At which biaxial strain in the (111) plane does the Fermi velocity of NbC (rock salt) come to 8.528 ×10⁵ m/s, within 0.010 ×10⁵ m/s? Calculations with r2SCAN in the unnamed code answer this. Runs are possible at -0.8, 0, +0.8 and +1.6 % and at no other setting.

The first run, at 0 %, gives 8.493 ×10⁵ m/s. This is too low, and one run alone does not show which way to go, so a second run is made at +0.8 %. It gives 8.358 ×10⁵ m/s. Since the last step made things worse, the next run is at -0.8 %, on the opposite side. The result is 8.526 ×10⁵ m/s. This is within the tolerance, so the search ends here after three runs.

The following table gives each run in turn, in the same order as the calculations were done.

```
strain (%)  mean Fermi velocity (×10⁵ m/s)
0                                    8.493
0.8                                  8.358
-0.8                                 8.526
```